Among 11 crystals of two elements, I wanted to find one with a shear modulus of 16.24 GPa, allowing 4.00 GPa. Rather than calculating all of them, I computed the shear modulus with r2SCAN in VASP for one candidate after another. The following table summarises the volume per atom of each candidate, taken from calculations carried out earlier.

\begin{tabular}{lrr}
\hline
candidate & structure & volume per atom (Å³) \\
\hline
AlIr & CsCl type & 13.4 \\
NiO & P4\_2/mmc & 9.7 \\
SnS2 & I-42d & 28.9 \\
TiO2 & C2/m & 12.0 \\
GeO2 & P3\_221 & 13.6 \\
HfSi2 & Cmcm & 16.2 \\
YTl3 & Cu3Au type & 26.5 \\
Li3Ge & Fm-3m & 15.0 \\
SnC & P6\_3mc & 16.1 \\
WO2 & rutile & 11.1 \\
LaMg3 & Fm-3m & 26.2 \\
\hline
\end{tabular}

For crystals of two elements, previous results indicate that the shear modulus is mostly lower when the volume per atom is larger. This tells me which candidate to take next. A first calculation, for NiO, gives 60.41 GPa. As the value is too high, I went on to SnC, whose volume per atom of 16.1 Å³ is larger. The calculation gives 93.90 GPa. The result for SnC does not follow the rule of thumb and lies further from the target. The volume per atom is therefore not the only factor, and I continue. Since the value exceeds the target, the next candidate should have a larger volume per atom. I chose YTl3 (26.5 Å³) and obtained 17.67 GPa. This is the crystal I was looking for, so the search ends here, after three runs.